In this section, the biaxial strain in the (0001) plane was sought at which the mean nearest-neighbour distance of Sr6GaN5 (P6_3/mcm) reached 2.3615 Å to within 0.0010 Å. The runs were made with PBEsol in VASP. Calculations could be performed at 0, +1, +2 and +3 %, and at these settings alone.

At 0 %, the first calculation yielded 2.3446 Å. So far the result had been too low. It is known that stretching a crystal usually moves its atoms apart. The search therefore moved to +2 %, and this gave 2.3615 Å. Since the value was within the tolerance, the search concluded, having required two runs in all.